We look for a crystal with a basal-plane product of resistivity and mean free path of 16.5 ×10⁻¹⁶ Ω m², within 0.3 ×10⁻¹⁶ Ω m². There are 10 crystals of space group I4/mmm that contain boron to choose from. Each candidate is calculated on its own, with PBEsol in the unnamed plane-wave code. We already know the volume per atom of every candidate from earlier calculations:

```
candidate  volume per atom (Å³)
YNi2B2C                  10.554
LuNi2B2C                 10.250
LaAu2B2                  15.526
Li2YB2C                  12.528
Ag2BC2                   12.193
LaPt2B2C                 13.225
YB2                      14.987
LaCo2B2                  12.820
Pd2BC2                   10.169
LaMo2B2                  15.149
```

Earlier results for crystals of space group I4/mmm that contain boron show a pattern. Those with a larger volume per atom mostly have a larger basal-plane product of resistivity and mean free path. This guides our choice. We start with LaPt2B2C. Its basal-plane product of resistivity and mean free path comes out as 13.5 ×10⁻¹⁶ Ω m². The result is too low. Next comes a crystal with a larger volume per atom. We take LaMo2B2 (15.149 Å³) and get 14.7 ×10⁻¹⁶ Ω m². The result is too low, so we go to a larger volume per atom. The next candidate is LaAu2B2 (volume per atom 15.526 Å³). We get 16.5 ×10⁻¹⁶ Ω m². This matches the target of 16.5 ×10⁻¹⁶ Ω m². The search ends here.